We used GPAW 26.7.0 with PBEsol to work out which biaxial strain in the (001) plane gave NiPdSi2 (P2_1/m) a volume per atom of 13.48 Å³, allowing 0.01 Å³ either way. Only the settings -0.75, 0, +0.75 and +1.5 % are admissible for the calculations.

At 0 %, the starting point, the calculation gave 13.29 Å³. At this point the value was too low. We knew that stretching a crystal usually gives it more volume, so we moved to +0.75 %, which gave 13.38 Å³.

A straight line through the last two runs reached the target at about +1.58 %. The nearest setting available was +1.5 %, and it gave 13.47 Å³. That fell inside the tolerance, and we were done after three runs.